The question for GaAl3N4 (Pm) is at which strain along [100] under uniaxial stress its minimum direct gap reaches 3.367 eV, within 0.010 eV. We are answering it with PBEsol calculations in VASP 6.6.1. We can carry out the calculations at 0, +1.2, +2.4 and +3.6 %, and at no other settings.

Starting from 0 %, we get 3.449 eV. A value that is too high from the very end of the range narrows things down to one side. Our next run therefore used +2.4 %, and it returned 3.284 eV.

A linear estimate from the last two runs points to about +1.2 %. The nearest available setting is +1.2 %, and it gives 3.370 eV. This meets the target: +1.2 % gives 3.370 eV, after three runs.